We have been working through 13 crystals of space group P4/mmm to find one with an elastic constant C11 of 48.6 GPa, within 9.0 GPa, by calculating the elastic constant C11 of each candidate in turn with PET-OMat-S in UPET.

The table below lists the mean nearest-neighbour distance of the candidates, taken from calculations carried out earlier.

```
candidate     mean nearest-neighbour distance (Å)
ScTaPd6                                      2.78
Ca4Mn2Ga2O11                                 2.04
Nb2Cu                                        2.61
Lu3InN4                                      2.35
AlCd7                                        3.11
ScAgSe2                                      2.77
La2ZnRh                                      3.15
Fe5Co3Pd2                                    2.52
CsSnBrCl2                                    3.08
NbAl3Ni2                                     2.55
Nb3AlCu2                                     2.78
MnFe2CoNi8                                   2.49
CrCuTe2                                      2.80
```

Since earlier work on crystals of space group P4/mmm found that a larger mean nearest-neighbour distance usually accompanies a lower elastic constant C11, the candidates were chosen with this in mind.

We began with Nb2Cu and obtained an elastic constant C11 of 191.7 GPa.

That was higher than wanted, so the search continued with CsSnBrCl2, which has a larger mean nearest-neighbour distance at 3.08 Å. Its result was 47.1 GPa.

That matches the target of 48.6 GPa, and the search was complete.